### A target minimum direct gap among crystals of space group R3m

Which of 8 crystals of space group R3m reaches a minimum direct gap of 1.480 eV, within 0.070 eV, is settled by calculation. With LDA in VASP 6.6.1, the candidates are treated one at a time. Previous calculations provide the volume per atom for all candidates. They are shown in the table that follows.

```
candidate	volume per atom (Å³)
MgZn4SeS4	19.9
GeSnTe2	27.9
Zn3CdSe3S	22.2
ZnHgSeS	23.2
ZnCdSe2	24.4
Mg3CdSe3S	25.0
Ga2TeSe	26.2
ScAlN2	12.1
```

The choice is guided by what earlier results show for crystals of space group R3m: a larger volume per atom usually comes with a smaller minimum direct gap.

First we calculate ZnHgSeS, which gives 0.150 eV. The result lies below the target. We therefore turn to a crystal with a smaller volume per atom, namely MgZn4SeS4 (19.9 Å³), and obtain 1.633 eV. Too high. Following the rule of thumb, we choose Zn3CdSe3S, whose volume per atom of 22.2 Å³ is larger, and find 1.103 eV. At this point the search ends without a match. The results so far, together with the rule that guided the search, indicate that the crystal we want should have a volume per atom between 19.9 Å³ and 22.2 Å³. None of the untried candidates falls in that range. The closest result came from MgZn4SeS4, at 1.633 eV.